**Minimum direct gap of Si3CO8 (C2) as a function of biaxial strain in the (001) plane**

For Si3CO8 (C2), which biaxial strain in the (001) plane gives a minimum direct gap of 5.822 eV within 0.007 eV? Calculations with PBEsol in GPAW decide. Only the settings -1.5, -0.75, 0, +0.75 and +1.5 % are available for calculation.

Run 1 (0 %): 5.755 eV. Since the value is too low and one run cannot show the direction, the next run is at +1.5 %. It gives 5.677 eV.

By a straight line through the last two points, the target lies at about -1.29 %. Next run at -1.5 %, the nearest possible setting, gives 5.819 eV. This is close enough to the target, and the search ends here after three runs.